The density of WMo6 (Fmmm) and the biaxial strain in the (001) plane needed to reach a given value

Our aim is to find the biaxial strain in the (001) plane at which WMo6 (Fmmm) has a density of 11.34 g/cm³, within 0.01 g/cm³. To this end we carry out a series of r2SCAN+rVV10 calculations in VASP 6.6.1. We should keep in mind that runs are possible only at 0, +0.75, +1.5 and +2.25 %.

The first run, at 0 %, gives 11.54 g/cm³. To correct a value that is too high, we use the fact that stretching a crystal usually lowers its density. It points to +0.75 % as the next setting, for which we find 11.44 g/cm³. By a linear estimate from the last two runs, the target should lie at about +1.50 %. The run at +1.5 %, the nearest setting available, gives 11.34 g/cm³. That falls within the tolerance, so no further runs are needed, and the search is complete after three runs.